At which biaxial strain in the (10-10) plane does the volume per atom of AlN (wurtzite) come to 10.458 Å³, within 0.010 Å³? Calculations with PBE+D4 in VASP 6.6.1 answer this. Runs are available only at the following settings: -0.5, 0, +0.5 and +1 %.

The first run, at 0 %, gives 10.386 Å³. At this point the value is too low. We know that stretching a crystal usually gives it more volume. Following that, the next choice is +1 %, and the result is 10.530 Å³. From a straight line through the two latest results, the target should be reached at roughly +0.50 %. At +0.5 %, the nearest setting available, the result is 10.457 Å³. This is close enough to 10.458 Å³, so no further runs are needed.